**Selection among films that contain magnesium of a crystal with a prescribed surface energy**

The aim is to identify, among 12 films that contain magnesium, one with a surface energy of 0.87 J/m² within 0.04 J/m². The candidates are calculated one after the other with PET-OMAD-S in UPET.

The table below lists the mean nearest-neighbour distance of the candidates, as obtained in earlier calculations.

```json
[
  {"candidate": "MgCdSe2(11-20)", "crystal structure": "P3m1", "film": "8.5 Å", "mean nearest-neighbour distance (Å)": 2.546},
  {"candidate": "Mg2ZnO3(010)", "crystal structure": "Immm", "film": "4.2 Å", "mean nearest-neighbour distance (Å)": 2.103},
  {"candidate": "MgZnHgTe3(100)", "crystal structure": "Imm2", "film": "6.7 Å", "mean nearest-neighbour distance (Å)": 2.687},
  {"candidate": "MgAlGaO4(11-20)", "crystal structure": "R3m", "film": "4.8 Å", "mean nearest-neighbour distance (Å)": 1.827},
  {"candidate": "MgTi2O5(001)", "crystal structure": "Cmcm", "film": "15.2 Å", "mean nearest-neighbour distance (Å)": 1.855},
  {"candidate": "Mg3P2(11-20)", "crystal structure": "P-3m1", "film": "12.4 Å", "mean nearest-neighbour distance (Å)": 2.554},
  {"candidate": "MgCdO2(110)", "crystal structure": "P4/mmm", "film": "9.2 Å", "mean nearest-neighbour distance (Å)": 2.177},
  {"candidate": "MgSiN2(11-20)", "crystal structure": "P3m1", "film": "6.2 Å", "mean nearest-neighbour distance (Å)": 1.765},
  {"candidate": "MgGeSb2(11-20)", "crystal structure": "P3m1", "film": "8.9 Å", "mean nearest-neighbour distance (Å)": 2.642},
  {"candidate": "MgO(10-10)", "crystal structure": "P6_3/mmc", "film": "9.1 Å", "mean nearest-neighbour distance (Å)": 1.990},
  {"candidate": "Mg6SiGe2(001)", "crystal structure": "Immm", "film": "6.7 Å", "mean nearest-neighbour distance (Å)": 2.719},
  {"candidate": "MgPb3S4(10-10)", "crystal structure": "R-3m", "film": "5.8 Å", "mean nearest-neighbour distance (Å)": 2.587}
]
```

For films that contain magnesium, a larger mean nearest-neighbour distance has mostly been found to go with a lower surface energy in earlier results, and the choice of the next candidate is guided accordingly. The calculation is first performed for MgCdSe2(11-20), yielding a surface energy of 0.37 J/m². To raise the result, a crystal with a smaller mean nearest-neighbour distance is required, and MgO(10-10), with 1.990 Å, is selected. It gives 1.18 J/m². A linear estimate from the last two results puts the target at a mean nearest-neighbour distance of about 2.203 Å. The closest remaining candidate is MgCdO2(110) (2.177 Å), for which 0.57 J/m² is obtained. A straight line through the last two results places the target at a mean nearest-neighbour distance of about 2.085 Å. Of the candidates left, Mg2ZnO3(010) comes nearest, with 2.103 Å, and it gives 0.90 J/m². Since this value lies within the tolerance, the crystal is identified as the one that was sought, four runs having been made in all.